# Biaxial strain in the (0001) plane needed for a given band gap in Mo2Se3S (P3m1)

Which biaxial strain in the (0001) plane gives Mo2Se3S (P3m1) a band gap of 0.50 eV, within 0.02 eV? Runs with rev-vdW-DF2 in VASP settle it. The available settings are 0, +1, +2 and +3 %, and no others can be run.

The first run, at 0 %, gives 0.75 eV. Starting at the extreme setting left a value that is too high. Every remaining setting lies on one side. The next run uses +2 % and gives 0.49 eV. Close enough to the target. Search finished after two runs.